The task is to find, among 11 crystals of three elements, one with a Debye temperature of 265.5 K within 10.0 K. The Debye temperature is calculated with PET-OMat-S in UPET 0.3.1, candidate by candidate. The table lists the volume per atom of each candidate as obtained in earlier calculations.

| candidate | volume per atom (Å³) |
|---|---|
| ZrNbSi2 (Pmc2_1) | 16.555 |
| WSn3O8 (Immm) | 12.564 |
| Nb2Co9W (R3m) | 11.889 |
| GaAlN2 (R3m) | 11.195 |
| In4Au3Sn2 (P-3m1) | 25.219 |
| LaInN2 (P4/mmm) | 16.349 |
| Al3CoAg (P3m1) | 15.601 |
| FePdPt2 (P4/mmm) | 14.799 |
| GeSeS (Imma) | 21.758 |
| In3NiPd (P3m1) | 19.494 |
| Fe5SnB2 (I4/mcm) | 11.415 |

Earlier results show that for crystals of three elements the volume per atom and the Debye temperature mostly move in opposite directions: a larger volume per atom, a lower Debye temperature. The choice follows this rule.

The first calculation, for Nb2Co9W, gives 486.2 K. Since the value is too high, we pick In3NiPd, whose volume per atom is larger at 19.494 Å³. The result is 260.1 K. This crystal fits the target within tolerance, so the search stops here.